Our target is a mean nearest-neighbour distance of 2.4320 Å for Si5Ge5Pb2 (P3m1), within 0.0004 Å, and the setting to vary is the biaxial strain in the (0001) plane. Each run is a PBEsol calculation in the unnamed code. The choice is limited, as the calculations can be carried out only at -1.6, -0.8, 0, +0.8 and +1.6 %.

At +0.8 %, the starting point, the result is 2.4344 Å. At this point the value is too high. It is well established that stretching a crystal usually moves its atoms apart, so −0.8 % is the sensible next step. It gives 2.4302 Å. A linear estimate from the last two runs points to roughly −0.11 %, so the next run is at 0 %, the nearest available, giving 2.4322 Å. Close enough to the target of 2.4320 Å, that result ends the search.